Using VASP with PBE, we calculate the lattice parameter a of 11 crystals of the CsCl type, one at a time, looking for a value of 3.735 Å within 0.040 Å.

Each candidate is listed below together with its mean atomic mass, which is known in advance.

| candidate | mean atomic mass (u) |
|---|---|
| FeO | 35.92 |
| RbRe | 135.84 |
| NiSi | 43.39 |
| RbCl | 60.46 |
| CsOs | 161.57 |
| BBi | 109.89 |
| GaSb | 95.74 |
| TaBe | 94.98 |
| ZnC | 38.70 |
| AlO | 21.49 |
| SbP | 76.37 |

Among crystals of the CsCl type, a higher mean atomic mass has mostly gone with a larger lattice parameter a in earlier results. This helps us decide which candidate to try. The first candidate is BBi, whose lattice parameter a comes out at 3.374 Å. This is too low, so the next candidate should have a higher mean atomic mass: RbRe, with 135.84 u. It gives 3.739 Å. This crystal meets the requirement, so no further candidates need to be checked.